The biaxial strain in the (001) plane giving LaTaO4 (Pbca) a volume per atom of 13.850 Å³ (within 0.030 Å³) is sought. Each run uses r2SCAN in the unnamed code. Runs are available only at -2.4, -1.2, 0, +1.2 and +2.4 %.

At −1.2 %: 13.716 Å³. +1.2 % was chosen next because stretching a crystal usually gives it more volume and the value so far is too low. It gives 13.999 Å³. Estimate by straight line: −0.1 %. Next run at 0 %: 13.855 Å³. At 0 %: 13.855 Å³. Meets 13.850 Å³. Search closed after three runs.